Finding a crystal with a given formation energy among crystals of space group P-3m1 that contain carbon

The task is to find, among 10 crystals of space group P-3m1 that contain carbon, one with a formation energy of -0.552 eV/atom, within 0.060 eV/atom. Candidates are calculated one after another with PBEsol in GPAW 26.7.0. The table below gives the mean nearest-neighbour distance for each candidate, taken from earlier calculations.

| candidate | mean nearest-neighbour distance (Å) |
|---|---|
| TiNbAlC | 2.3135 |
| Hf3Nb3Al6C10 | 2.1019 |
| ZrNb2C3 | 2.2449 |
| Hf3V3Al6C10 | 2.0667 |
| ZrHf2C3 | 2.3139 |
| NaAgB2C2 | 1.9599 |
| Nb4BCO2 | 2.2023 |
| SiC2 | 1.6306 |
| HfNb2CN2 | 2.2044 |
| Hf3Ta3Al6C10 | 2.1012 |

For crystals of space group P-3m1 that contain carbon, earlier results suggest that the formation energy is mostly lower where the mean nearest-neighbour distance is larger. We use this as a guide. First, Hf3V3Al6C10 is calculated, with a result of -0.368 eV/atom. Since the result is above the target, the next candidate should have a larger mean nearest-neighbour distance. We choose Hf3Nb3Al6C10 (2.1019 Å), which gives -0.463 eV/atom. The result lies above the target, so we pick Nb4BCO2, whose mean nearest-neighbour distance of 2.2023 Å is larger. Its result is -1.249 eV/atom. After three runs, we stop the search without having found the crystal we were looking for. The rule we followed, together with the values obtained so far, places the wanted mean nearest-neighbour distance between 2.1019 Å and 2.2023 Å. No candidate left on the list lies in that interval. The nearest value we obtained was -0.463 eV/atom, for Hf3Nb3Al6C10.